For AlGaIn2O6 (R3), the aim is a volume per atom of 10.743 Å³, within 0.020 Å³, and the biaxial strain in the (11-20) plane needed for it is sought through calculations with PBEsol in VASP 6.6.1. Runs could be performed at -0.75, 0, +0.75 and +1.5 % and at no other settings.

The search begins at 0 %, which gives 10.646 Å³. Here the value was too low, and stretching a crystal usually gives it more volume. The next setting chosen on that basis was +0.75 %, giving 10.747 Å³. That result is within the tolerance, and no further runs were needed. Interpolating between the runs places the exact value of 10.743 Å³ at about +0.720 %.